The biaxial strain in the (001) plane at which ZrHfTiRuN4 (P2/m) reaches a given density

For ZrHfTiRuN4 (P2/m), which biaxial strain in the (001) plane gives a density of 8.99 g/cm³, within 0.02 g/cm³? Each run is a PBEsol calculation in VASP. Runs can be made only at 0, +1.5, +3 and +4.5 %. Settings in between cannot be run.

At 0 %, the first run gives 9.39 g/cm³.

Because stretching a crystal usually lowers its density and the current value is too high, the next setting to try is +3 %. This yields 9.13 g/cm³.

From the last two runs, a straight line puts the target at about +4.6 %. At +4.5 % the value is 9.00 g/cm³.

The tolerance is met. The search stops here.